## Dependence of the minimum direct gap of Al5AgSe8 (F-43m) on biaxial strain in the (001) plane

At what biaxial strain in the (001) plane does Al5AgSe8 (F-43m) have a minimum direct gap of 0.46 eV, within 0.01 eV? Calculations with PBE in VASP 6.6.1 answer this. The data cover the settings -4.5, -3, -1.5 and 0 % and no others.

Starting at -3 % yields 0.88 eV. The result exceeds the target. To find the direction, a second run follows at -4.5 % and yields 1.07 eV. A straight line through the last two runs reaches the target at about +0.3 %. The nearest available setting is 0 %, which gives 0.43 eV. The target now lies between the results at -3 % and 0 %, so the next run is at -1.5 %, between them. It gives 0.46 eV. That result meets the target of 0.46 eV within the tolerance, so no further runs are needed.